Determination of the biaxial strain in the (001) plane that gives ZrTi2Pb3O9 (P4mm) a specified density

Calculations with MACE-MPA-0 in MACE are used to find the biaxial strain in the (001) plane at which the density of ZrTi2Pb3O9 (P4mm) comes to 7.183 g/cm³, to within 0.010 g/cm³. Calculations are available only at 0, +0.75, +1.5 and +2.25 %.

Starting at 0 %, the calculation gives 7.155 g/cm³. A value that is too low at the very edge of the range leaves only one direction open. Accordingly, +1.5 % is tried next, with a result of 7.223 g/cm³. A linear estimate from the last two runs places the target at about +0.62 %. The run is made at +0.75 %, the nearest available setting, and gives 7.181 g/cm³. The result meets the target of 7.183 g/cm³ within the tolerance, so the search stops after three runs.